The aim here is to find the share of Ca replaced by Zn at which CaTe (NiAs type) has a density of 5.4 g/cm³, within 0.1 g/cm³, using AM05 calculations in SIESTA. The workflow supports runs at the following settings only: 0, 33.3, 50, 83.3 and 100 %.

The search begins with a run at 100 %. The result is 6.9 g/cm³. The first run used a setting at the end of the available range, and its result was too high. Only settings on one side therefore remain, and the next to try is 50 %, which gives 5.4 g/cm³. With this value inside the tolerance, the workflow finishes.